Calculations with HSE06 in VASP 6.6.1 are used to search 10 crystals that contain nickel for one with a minimum direct gap of 1.295 eV, within 0.010 eV. Only one candidate is calculated at a time. All structures used here had been relaxed beforehand, with PBEsol.

The search is guided by the mean atomic mass, which is known for each candidate and given in the table below.

| candidate | structure | mean atomic mass (u) |
|---|---|---|
| ScNiP | half-Heusler | 45 |
| Na2NiO2 | P2_1/m | 27 |
| Cs4NiPdSb4 | C2/m | 118 |
| TiNiSn | half-Heusler | 75 |
| HfNiGe | half-Heusler | 103 |
| Cs4NiPdAs4 | C2/m | 100 |
| Li2HfNiS4 | P2/m | 47 |
| NiAs2 | C2/c | 70 |
| TiNiSi | half-Heusler | 45 |
| Cs4NiPdBi4 | C2/m | 153 |

For crystals that contain nickel, earlier results indicate that the minimum direct gap is mostly smaller where the mean atomic mass is higher. This trend is used in choosing the next candidate.

1. The first candidate chosen is ScNiP. Its minimum direct gap is calculated as 1.651 eV.
2. As the result is too high, NiAs2 is taken next, its mean atomic mass of 70 u being higher. The calculation gives 1.692 eV.
3. Against expectation, NiAs2 has taken the search further from the target. Thus the mean atomic mass alone does not decide the outcome, and further candidates must be tried. Since the result exceeds the target, the next candidate should have a higher mean atomic mass. Cs4NiPdAs4 is chosen (100 u), and 1.698 eV is obtained.
4. The rule of thumb is not followed by Cs4NiPdAs4, whose result lies further from the target. Factors other than the mean atomic mass must therefore play a part, and the search is continued. As the result is too high, Cs4NiPdSb4 is taken next, its mean atomic mass of 118 u being higher. The calculation gives 1.415 eV.
5. Since the result exceeds the target, the next candidate should have a higher mean atomic mass. Cs4NiPdBi4 is chosen (153 u), and 1.301 eV is obtained.

This result is within the tolerance of the target, so the search among the crystals is complete.